Strain along [001] under uniaxial stress required for a target band gap in HfSnO4 (Cmmm)

Calculations with GLLB-SC, carried out in GPAW, were used to determine the strain along [001] under uniaxial stress at which the band gap of HfSnO4 (Cmmm) equals 5.00 eV within 0.01 eV. The geometries used here were obtained from an earlier relaxation with PBEsol. The search is restricted to the computed settings, namely -2.4, -1.2, 0, +1.2 and +2.4 %.

A first calculation at +1.2 % gives 4.82 eV. Being too low, the result calls for a second run. With no direction known from one run, +2.4 % is chosen, giving 4.75 eV. From the last two points, a linear estimate puts the target at roughly −1.9 %. The nearest setting is −2.4 %, where the result is 4.99 eV. The search is complete. The setting −2.4 % gives 4.99 eV, within the tolerance.